Target: a density of states near the Fermi level of 0.50 states/eV per atom ± 0.01 states/eV per atom, sought among 8 crystals of space group P4/nmm that contain gold. Each candidate is a separate r2SCAN calculation in the unnamed plane-wave code. Earlier calculations give the following values of volume per atom for the candidates:

| candidate | volume per atom (Å³) |
|---|---|
| GaAu | 17.57 |
| TiAu | 16.83 |
| MgAu | 18.38 |
| ZrAu | 19.92 |
| LaAuSb2 | 26.48 |
| ThAl2Au2 | 20.13 |
| VAu | 15.48 |
| TaAu | 17.52 |

For crystals of space group P4/nmm that contain gold, earlier results link a larger volume per atom to a lower density of states near the Fermi level in most cases, so candidates were chosen with this in mind.

Starting with MgAu, the calculated density of states near the Fermi level is 0.34 states/eV per atom. To bring the value up, a candidate with a smaller volume per atom is needed. VAu, whose volume per atom is 15.48 Å³, gives 0.61 states/eV per atom. Draw a straight line through the last two results. It reaches the target near a volume per atom of 16.66 Å³. The closest remaining candidate is TiAu (16.83 Å³), and it gives 0.50 states/eV per atom. As this is close enough to the target of 0.50 states/eV per atom, no further crystals were examined.